The task is to find the biaxial strain in the (0001) plane that brings the volume per atom of MoSe2 (P6_3/mmc) to 19.783 Å³. A deviation of up to 0.090 Å³ is accepted. We use PET-MAD-S 1.6+D3(BJ) in UPET. The available settings are -3, -1.5, 0, +1.5 and +3 %. No others can be used.

The first run, at 0 %, gives 20.725 Å³. A value that is too high calls for a change of setting. Since stretching a crystal usually gives it more volume, the change went toward -1.5 %. This gave 20.216 Å³. Drawing a straight line through the last two results gives about -2.8 %. The run at -3 %, the nearest setting, yields 19.743 Å³. The value falls within the tolerance. The search took three runs in all.